Using PBE in VASP 6.6.1, we vary the pressure for LuTaO4 (P-4m2) until its lattice parameter c comes to 5.243 Å, within 0.006 Å. Only the settings 0, 3, 6 and 9 GPa are available for runs.

Starting at 0 GPa, we get 5.327 Å.

Because pressure usually shortens the lattice parameters, a value that is too high calls for 6 GPa next. This run gives 5.240 Å.

This is within the tolerance, so the search ends here.